# Matching a target formation energy among crystals that contain niobium

The aim is to find, among 12 crystals that contain niobium, a crystal with a formation energy of −2.79 eV/atom within 0.09 eV/atom. Candidates are calculated one after another with PBE in VASP 6.6.1.

Each candidate is listed here with its mean atomic mass, which needs no new calculation.

| candidate | mean atomic mass (u) |
|---|---|
| ZrNbNi2Ge2 (Pm) | 74.46 |
| TaNb3P4 (Cmmm) | 72.95 |
| HfNbC2 (Fd-3m) | 73.85 |
| Nb8C7N (P-3m1) | 52.58 |
| Nb3GeS4O (P-6m2) | 55.07 |
| HfNb2Pb3O9 (P4/mmm) | 75.33 |
| Nb6HgSn (Pm-3) | 109.59 |
| YNbO4 (P2/c) | 40.97 |
| Li3NbFe3O8 (R-3m) | 27.28 |
| ZrHfNbN3 (P3m1) | 67.44 |
| MgTaNbO6 (P4_2nm) | 43.79 |
| Ta2NbMoC4 (Cm) | 74.85 |

For crystals that contain niobium, earlier results suggest that the mean atomic mass and the formation energy tend to rise together. Candidates with a higher mean atomic mass are therefore expected to have a higher formation energy. We start with HfNb2Pb3O9, which gives −2.19 eV/atom. This is too high, so a crystal with a lower mean atomic mass is tried next: ZrHfNbN3, whose mean atomic mass is 67.44 u. It gives −1.52 eV/atom. Against expectation, ZrHfNbN3 gives a value further from the target, so the mean atomic mass is only part of the picture. The search continues. To bring the value down, the search moves to a lower mean atomic mass. With 40.97 u, YNbO4 is chosen, and it gives −3.21 eV/atom. A linear estimate from the last two results places the target near a mean atomic mass of 47.55 u. The closest remaining candidate is MgTaNbO6 (43.79 u), which yields −2.81 eV/atom. The result is close enough to −2.79 eV/atom, so this crystal is the one the search was looking for.